The task is to find, among 10 crystals that contain strontium, a crystal whose cohesive energy is 3.479 eV/atom, allowing a deviation of 0.060 eV/atom. We calculate the candidates one after another with Hartree-Fock in VASP. The crystal structures used here had previously been relaxed with r2SCAN.

To guide the search we use the mean atomic mass, which is known for each candidate and shown in the following table.

| candidate | mean atomic mass (u) |
|---|---|
| SrMgC4 (Cmmm) | 26.7 |
| SrZn2O3 (Immm) | 44.4 |
| SrMg2O3 (Immm) | 30.7 |
| Sr2SiGeO6 (Fm-3m) | 37.2 |
| SrO (rock salt) | 51.8 |
| BaSrO4 (Cmmm) | 48.2 |
| Sr2SiO4 (I4/mmm) | 38.2 |
| SrPbO2 (P4/mmm) | 81.7 |
| SrC2 (C2/m) | 37.2 |
| Sr3PbO4 (Pm-3m) | 66.8 |

To choose among the candidates, we can draw on earlier results for crystals that contain strontium. In these, crystals with a higher mean atomic mass mostly have a lower cohesive energy.

A first calculation is made for SrZn2O3. The result is 2.540 eV/atom.

We are below the target, so we look for a lower mean atomic mass. The choice falls on SrMgC4, with 26.7 u, which gives 3.860 eV/atom.

From a straight line through the last two results we estimate a mean atomic mass of about 31.8 u. The best match among the remaining crystals is SrMg2O3 (30.7 u), for which we find 3.461 eV/atom.

Its value matches the target of 3.479 eV/atom within the tolerance, so this crystal is the one we sought.